### Target volume per atom for Li2HfF6 (P-31m): search over pressure

The aim is to find the pressure at which the volume per atom of Li2HfF6 (P-31m) reaches 10.5 Å³, within 0.1 Å³. This is determined by calculations with PBEsol in Quantum ESPRESSO 7.5. Runs can be performed at 0, 3, 6 and 9 GPa, and at no other setting.

The first run, at 0 GPa, gives 10.9 Å³.

It is known that pressure lowers the volume per atom. As the value was too high, the search moved to 3 GPa, and the result was 10.5 Å³. This meets the target within the tolerance. In total, two runs were needed.